# WO3 (P1): adjusting biaxial strain in the (001) plane to reach a set volume per atom

Task: find the biaxial strain in the (001) plane at which the volume per atom of WO3 (P1) reaches 16.27 Å³, within 0.01 Å³. Calculations with PBE in VASP answer this. At -2.25, -1.5, -0.75 and 0 % a run is possible, and at no other setting.

Run one: 0 %, giving 16.34 Å³.

Current value: too high. It is known that stretching a crystal usually gives it more volume. Accordingly, -1.5 % comes next and gives 16.21 Å³.

By a linear estimate, the target lies near -0.81 %. The next run uses the nearest setting, -0.75 %, and returns 16.27 Å³.

Close enough to 16.27 Å³. The search stops after three runs.